### The maximum zone-centre phonon frequency without LO shift of crystals that contain oxygen: selection of a crystal with the wanted value

From 10 crystals that contain oxygen, a crystal with a maximum zone-centre phonon frequency without LO shift of 619.7 cm⁻¹, within 10.0 cm⁻¹, is to be found. Candidates are calculated singly with PBE in SIESTA 5.4.2. Earlier calculations give the following values of bulk modulus for the candidates.

| candidate | structure | bulk modulus (GPa) |
|---|---|---|
| ZnCuO2 | R3m | 138.23 |
| ScGaO3 | R32 | 180.48 |
| CdCoO2 | P-4m2 | 114.38 |
| InCuO2 | R-3m | 118.98 |
| SnPbBi2O6 | R-3 | 66.71 |
| Ba2TaAlO6 | Fm-3m | 160.75 |
| NbAlO4 | Cmmm | 202.50 |
| CdCuO2 | P-4m2 | 122.24 |
| Ba2NbAlO6 | Fm-3m | 158.72 |
| ZnCdO2 | P-4m2 | 102.39 |

In choosing among the candidates, use is made of the observation that, for crystals that contain oxygen, a higher bulk modulus mostly goes with a higher maximum zone-centre phonon frequency without LO shift.

1. For ZnCdO2, the first candidate, the maximum zone-centre phonon frequency without LO shift comes out as 492.4 cm⁻¹.
2. Since the value is too low, ZnCuO2 is calculated next for its higher bulk modulus of 138.23 GPa. The result is 481.1 cm⁻¹.
3. Contrary to the rule of thumb, ZnCuO2 lies further from the target, which shows that the bulk modulus alone does not decide. The search goes on. Since the value is too low, ScGaO3 is calculated next for its higher bulk modulus of 180.48 GPa. The result is 622.0 cm⁻¹.

With three runs made in total, this crystal is identified as the one sought.